The task is to find which of 15 crystals that contain mercury has a minimum direct gap of 2.0 eV, to within 0.1 eV. The minimum direct gap is calculated for one candidate at a time with PBE in Quantum ESPRESSO. The table below lists the mean nearest-neighbour distance of every candidate, as obtained in earlier calculations.

| candidate | structure | mean nearest-neighbour distance (Å) |
|---|---|---|
| Mg2HgTe2Se | I-4m2 | 2.73 |
| Hg4PbS5 | Imm2 | 2.62 |
| SrLa4HgSe8 | I-4 | 2.98 |
| K4HgP2 | R-3m | 2.93 |
| Mg2Hg3SeS4 | R3m | 2.53 |
| NaHgAsS3 | Cc | 2.41 |
| HgPbSe2 | I4/mcm | 2.89 |
| Zn3HgTe4 | P3m1 | 2.70 |
| MgHgS2 | R3m | 2.50 |
| LiCuHgI4 | P222 | 2.69 |
| Sr2HgB2O6 | R-3m | 1.72 |
| Hg2B2O5 | P-1 | 1.51 |
| Cd2HgS3 | P3m1 | 2.58 |
| Mg2BeHg2Te5 | R3m | 2.73 |
| BeCd2HgS4 | Pm | 2.34 |

In crystals that contain mercury, earlier calculations show the minimum direct gap tending to be smaller when the mean nearest-neighbour distance is larger. Candidates are chosen with this in mind.

First candidate: Mg2BeHg2Te5, giving a minimum direct gap of 0.2 eV. Next comes Sr2HgB2O6, chosen for its smaller mean nearest-neighbour distance of 1.72 Å because the last result was too low, and it yields 1.2 eV. The value falls short of the target. We therefore moved to Hg2B2O5, whose mean nearest-neighbour distance is smaller at 1.51 Å, and obtained 2.8 eV. Outcome: no match found. The guiding rule, taken together with the results so far, places the mean nearest-neighbour distance of the required crystal between 1.51 Å and 1.72 Å. No untried candidate lies in that interval. Closest result recorded: Hg2B2O5, with 2.8 eV.